Among 14 crystals of two elements, one with a minimum direct gap of 3.293 eV, within 0.100 eV, is sought. The minimum direct gap is calculated for one candidate after another with LDA in PySCF 2.15.1. The crystal structures had been relaxed beforehand with r2SCAN.

Known values of the mean atomic mass are given for all candidates in the following table.

| candidate | mean atomic mass (u) |
|---|---|
| CsBr (CsCl type) | 106.4 |
| OsAs2 (Pnnm) | 113.4 |
| SrH2 (fluorite) | 29.9 |
| GaN (wurtzite) | 41.9 |
| BaO (rock salt) | 76.7 |
| Si3Sn (Pmn2_1) | 50.7 |
| SiC (wurtzite) | 20.0 |
| CsAu (CsCl type) | 164.9 |
| Si3N4 (Fd-3m) | 20.0 |
| Si3N4 (P6_3/m) | 20.0 |
| SiC (P3m1) | 20.0 |
| InI (Cmcm) | 120.9 |
| SnS (Pnma) | 75.4 |
| TiO2 (P6_222) | 26.6 |

It is known from earlier results for crystals of two elements that the minimum direct gap is mostly smaller when the mean atomic mass is higher. The search is directed accordingly.

1. As the first candidate, SnS is calculated, and its minimum direct gap comes out as 1.113 eV.
2. The result falls short of the target, and a candidate with a lower mean atomic mass is therefore chosen, namely SiC (wurtzite) (20.0 u). It yields 3.931 eV.
3. A straight line through the last two results places the target at a mean atomic mass of about 32.5 u. Of the remaining candidates, SrH2 comes nearest (29.9 u) and gives 2.551 eV.
4. A mean atomic mass of about 24.6 u is estimated for the target by a straight line through the last two points. TiO2, with 26.6 u, comes nearest and yields 3.362 eV.

With this result, the search is concluded. This crystal meets the target.